Using PBE in the unnamed plane-wave code, I calculate the electron affinity of one candidate at a time, looking among 10 single layers for a value of 2.4 eV within 0.1 eV.

I start from the band gaps of the candidates, which earlier calculations provide:

| candidate | band gap (eV) |
|---|---|
| PbSeO3 | 3.56 |
| GaCl3 | 3.88 |
| HfS2 | 1.31 |
| InCl3 | 3.74 |
| ZnAu2SiS4 | 1.67 |
| Hf4PtSe2S8 | 0.97 |
| AlCl3 | 5.51 |
| Ti2PtSe3S3 | 0.15 |
| Zr2Se3S | 0.54 |
| Hf2SeS3 | 0.93 |

Among single layers, a larger band gap has mostly gone with a smaller electron affinity in earlier results. This guides which candidate I try next.

Starting with Zr2Se3S, I obtain 5.2 eV. That is too high, so I turn to a crystal with a larger band gap: AlCl3, at 5.51 eV. It gives 2.5 eV. This meets the target: AlCl3, with 2.5 eV. I needed two runs.